The search covers 13 point defects in crystals that contain nitrogen. Target: a change in volume per atom of -2.4 %, tolerance 0.2 %. Each candidate is calculated separately with PET-MAD-S 1.6 in UPET. Known distances to the site's neighbours of the candidates, from earlier calculations, are as follows.

```
candidate   crystal structure                                                               defect  mean distance to neighbours (Å)
Zr3HfN4                  R-3m                                            W-doped, cell of 32 atoms                             2.24
Nb2N                    P-31m                                            W-doped, cell of 27 atoms                             2.13
NbMo3C2N2                P3m1  S-doped, +1.2% biaxial strain in the (0001) plane, cell of 32 atoms                             2.37
Al5Ga3N8                   Cm                                                              6.25% C                             1.93
HfTi3CN3               P4/mmm                                            S-doped, cell of 32 atoms                             2.40
Zr2Hf2TiN5               R-3m                                                             16.7% Ta                             2.25
AlGa2N3                  P3m1                                                              16.7% O                             1.99
Al2Ga4As5N                 Pm                                           Ge-doped, cell of 24 atoms                             2.42
ScAlN2                   R-3m   Hf-doped, +2% biaxial strain in the (0001) plane, cell of 32 atoms                             2.19
Al2PN                     R3m                                                               25% Si                             1.77
Zr2CN                  P4/mmm                                                             16.7% Hf                             2.32
WMoN2                P6_3/mmc                                            P-doped, cell of 32 atoms                             2.34
W6MoN7                  P-6m2                                                             4.76% Cl                             2.48
```

Earlier results for point defects in crystals that contain nitrogen show that a larger distance to the site's neighbours mostly goes with a larger change in volume per atom. This guides the choice among point defects in crystals that contain nitrogen. Starting with P-doped WMoN2, the calculated change in volume per atom is 3.4 %. To bring the value down, a crystal with a smaller distance to the site's neighbours is taken: Al2PN with 25% Si, at 1.77 Å. Its result is -2.4 %. This crystal is the one sought. The search is complete.